## Searching crystals of two elements for a target elastic constant C11

Using WC in SIESTA, I calculate the elastic constant C11 of 12 crystals of two elements one at a time until one gives 443 GPa within 20 GPa. Earlier calculations provide the mean nearest-neighbour distance for each candidate, as follows.

| candidate | mean nearest-neighbour distance (Å) |
|---|---|
| ZrN (rock salt) | 2.29 |
| WSi2 (I4/mmm) | 2.60 |
| FeTe (rock salt) | 2.71 |
| NaGe2 (CdI2 type) | 2.71 |
| GeSn (P-3m1) | 2.64 |
| AgI (zinc blende) | 2.79 |
| SnC (zinc blende) | 2.20 |
| ScN (rock salt) | 2.24 |
| TiN (rock salt) | 2.11 |
| MgZn (P4/mmm) | 2.81 |
| GeSn (P3m1) | 2.65 |
| Ni3Pd (Cu3Au type) | 2.54 |

For crystals of two elements, a larger mean nearest-neighbour distance has mostly gone with a lower elastic constant C11 in earlier results, and this guided my choice.

1. My first calculation is for GeSn (P3m1) and gives 85 GPa.
2. Too low, so next comes ScN with a smaller mean nearest-neighbour distance of 2.24 Å, giving 429 GPa.

This is the crystal I was looking for.